The target is a volume per atom of 16.420 Å³ for Zr2Al3Ga3 (I-4m2), within 0.040 Å³. We calculate with PBEsol in GPAW to locate the biaxial strain in the (001) plane that gives it. Runs are available at -1.6, -0.8, 0, +0.8 and +1.6 % and at no other setting.

The first run, at 0 %, gives 16.816 Å³. With the value too high, the study turns to the side that the physics favours, because stretching a crystal usually gives it more volume. It runs -1.6 % and obtains 16.409 Å³. That meets the target of 16.420 Å³ within the tolerance, and the search stops after two runs.